At which share of Zn replaced by Mg does ZnO (wurtzite) reach a volume per atom of 12.41 Å³, to within 0.01 Å³? This is settled by PBE calculations run in VASP 6.6.1. Of all possible settings, only 0, 16.7, 66.7, 83.3 and 100 % can be used in a run.

Starting point 16.7 % yields 12.37 Å³.

This falls short of the target, but a single result does not fix the direction, so the second calculation is placed at 0 %. It comes out at 12.41 Å³.

That is within tolerance, so the search stops here.